At which biaxial strain in the (0001) plane does the density of ReWSe2S2 (P-6m2) come to 8.631 g/cm³, to within 0.010 g/cm³? Calculations with r2SCAN+D3(BJ) in VASP are used to find out. Calculations are available only at the following settings: 0, +0.75, +1.5 and +2.25 %.

The search starts at +2.25 %, with a result of 8.495 g/cm³. So far the value is too low. It is known that stretching a crystal usually lowers its density. The next setting is therefore +1.5 %, which gives 8.560 g/cm³.

A straight line through the last two points meets the target at about +0.68 %, so the next run is at +0.75 %, the nearest available setting. It gives 8.630 g/cm³. This is within the tolerance, and the search ends.